Thickness of a film with (11-20) faces required for a given band gap of ZnCdO2 (P3m1)

Calculations with HSE03, carried out in the unnamed plane-wave code, are used to find the thickness of a film with (11-20) faces that brings the band gap of ZnCdO2 (P3m1) to 1.934 eV, within 0.020 eV. Relaxed structures served as input, obtained beforehand with PBEsol. The data cover the settings 5.1, 6.8, 8.4 and 10.1 Å and no others.

A first calculation at 5.1 Å returns 2.286 eV. Too high a value at the very first setting, which lies at one end of the range, leaves settings on one side only. Of these, 8.4 Å is tried next and gives 1.927 eV. Here the result is close enough to 1.934 eV to fall within the tolerance, which ends the search.